# Determination of the biaxial strain in the (001) plane that yields a prescribed mean nearest-neighbour distance in PbO (P4/nmm)

The biaxial strain in the (001) plane at which the mean nearest-neighbour distance of PbO (P4/nmm) reaches 2.302 Å, within 0.001 Å, is sought here by calculations with r2SCAN+D3(BJ) in VASP. The settings considered here are restricted to -1.5, -1, -0.5 and 0 %.

The first run, at 0 %, yields 2.314 Å. It is known that stretching a crystal usually moves its atoms apart. With the current value too high, the calculation was therefore repeated at -0.5 %, which yielded 2.310 Å. From a straight line through the two most recent results, the target is expected at about -1.50 %. The run is made at -1.5 %, the nearest available setting, and gives 2.301 Å. With this value, the target of 2.302 Å is met within the tolerance, so the search was ended after three runs.